Using PBEsol in VASP 6.6.1, we search 10 crystals of space group C2/m for one with a formation energy of -0.508 eV/atom, allowing a deviation of 0.070 eV/atom. Candidates are calculated one at a time. The mean nearest-neighbour distance of each candidate is known from earlier calculations and is listed below.

```
candidate,mean nearest-neighbour distance (Å)
Hf3Ta2N5,2.2028
W3MoSi8,2.5928
ZrNbRe2,2.7546
HfWN2,2.2007
Zr5TiN6,2.2242
TiNbN2,2.1098
Co2NiSe4,2.3521
ZrVNi4,2.4670
Li4BrCl3,2.5266
BiSbSe3,2.6963
```

The choice of candidate is guided by earlier results for crystals of space group C2/m, in which a larger mean nearest-neighbour distance mostly came with a higher formation energy.

The first candidate is Hf3Ta2N5, with a formation energy of -1.636 eV/atom.

The value lies below the target. We therefore choose a crystal with a larger mean nearest-neighbour distance, namely Li4BrCl3 (2.5266 Å), which gives -1.819 eV/atom.

With Li4BrCl3, the value moved away from the target. The rule of thumb does not hold here, which means the mean nearest-neighbour distance is not all that counts. We continue. Since the result is below the target, we look for a larger mean nearest-neighbour distance. ZrNbRe2, at 2.7546 Å, gives -0.109 eV/atom.

Drawing a straight line through the previous two points, the target should be near a mean nearest-neighbour distance of 2.7014 Å. The nearest remaining candidate is BiSbSe3, at 2.6963 Å, which gives -0.003 eV/atom.

For BiSbSe3, the value moved away from the target, contrary to the rule of thumb. This shows that the mean nearest-neighbour distance does not decide everything, and we continue. Since the result is above the target, we look for a smaller mean nearest-neighbour distance. W3MoSi8, at 2.5928 Å, gives -0.488 eV/atom.

This result meets the tolerance, so this crystal is the one we wanted.